The search here runs through 11 crystals of space group I-4m2, looking for a volume per atom of 7.8 Å³ within 0.7 Å³. Each candidate is calculated in turn with PBE, using VASP 6.6.1. For every candidate, the mean atomic mass is known in advance, as follows.

```
candidate    mean atomic mass (u)
Ga2In3P5                    63.88
Cd5TeSe2S2                  91.17
YAlGa2N4                    38.92
Ba2MnReSb4                 125.36
Zn4PbS5                     62.90
La3Ge2N3O4                  55.67
CoNiB2                      34.81
Ga2SbAsN2                   60.69
Ga3BiAs2                    94.67
Ti3NiPt2Ge3                 90.04
TiNbCoSi2                   51.18
```

Earlier results for crystals of space group I-4m2 show that those with a higher mean atomic mass mostly have a larger volume per atom as well, which helps guide the choice. The first candidate is Ga3BiAs2, and its volume per atom comes out as 26.8 Å³. Too high, then. Next is CoNiB2, whose mean atomic mass of 34.81 u is lower, and it yields 8.0 Å³. This crystal fits, and the search ends here.